The strain along the line at right angles to a shortest lattice vector under uniaxial stress that brings the electron affinity of BiSb5Se9 (single layer) to 4.546 eV ± 0.009 eV is sought, using LAK in VASP. Geometries come from an earlier relaxation with PBEsol. Runs are possible only at 0, +0.8, +1.6 and +2.4 %.

Run 1 is at +2.4 %: 4.683 eV.

The first run already used a setting at the end of the range, and its value came out too high. That leaves only the settings on one side of it, so the next run uses +1.6 %. It gives 4.615 eV.

From a straight line through the last two points, the target lies near +0.79 %. At +0.8 %, the nearest setting, the result is 4.552 eV.

With this result inside the tolerance, the search ends. It took three runs.